## Locating, among crystals that contain sodium, a crystal of given density

Among 13 crystals that contain sodium, I looked for one with a density of 1.8 g/cm³ within 0.2 g/cm³, calculating the density with PBE in VASP for one candidate at a time.

The following table lists the mean atomic mass, already known for every candidate.

| candidate | structure | mean atomic mass (u) |
|---|---|---|
| NaB4 | P6/mmm | 13 |
| Na2Pt3S4 | Fmmm | 84 |
| NaZr | CsCl type | 57 |
| NaY | CsCl type | 56 |
| NaSi2P3 | P-3m1 | 29 |
| NaAl | Pmmn | 25 |
| Cs2Na | cubic Laves | 96 |
| NaWN2 | P4/mmm | 59 |
| NaSr2Sn3 | R-3m | 92 |
| NaLaTe2 | I4_1/amd | 104 |
| NaI | CsCl type | 75 |
| NaHf2 | P6/mmm | 127 |
| NaCl | I4_1md | 29 |

The choice of candidates was guided by earlier results for crystals that contain sodium, in which a higher mean atomic mass was mostly accompanied by a higher density.

1. The first candidate was NaSr2Sn3, for which I obtained a density of 5.0 g/cm³.
2. The result lies above the target, which calls for a lower mean atomic mass. I took NaY, at 56 u, and its calculation gave 2.9 g/cm³.
3. Since the result is above the target, the next candidate was NaCl, with a lower mean atomic mass of 29 u. This gave 2.1 g/cm³.
4. With the result too high, I selected NaAl, which has a lower mean atomic mass of 25 u. It yielded 1.7 g/cm³.

This agrees with 1.8 g/cm³ within the tolerance, so no further candidates needed to be examined.